Searching crystals of space group C2 for a target formation energy

We look for a crystal among 9 crystals of space group C2 whose formation energy is -0.5478 eV/atom, to within 0.0700 eV/atom. Candidates are calculated one by one with LDA in VASP 6.6.1.

We already have the volume per atom of every candidate from earlier calculations. These values are:

| candidate | volume per atom (Å³) |
|---|---|
| Ga2Cu2Se3S | 20.076 |
| Ga3AsP2O12 | 12.539 |
| Al2Cu2Se3S | 19.957 |
| Si2CO6 | 10.052 |
| V2CdHgO7 | 13.793 |
| Tl2Cu2Se3S | 23.537 |
| Mg8S3O5 | 15.475 |
| In2Cu2Se3S | 22.566 |
| Nb4AsP3 | 15.736 |

We rely on a trend seen in earlier results for crystals of space group C2. Those with a larger volume per atom mostly have a higher formation energy. Starting with Al2Cu2Se3S, we obtain -0.6966 eV/atom. Since the value falls short of the target, Ga2Cu2Se3S was taken next because of its larger volume per atom of 20.076 Å³. The result is -0.5154 eV/atom. The search therefore ends with this crystal.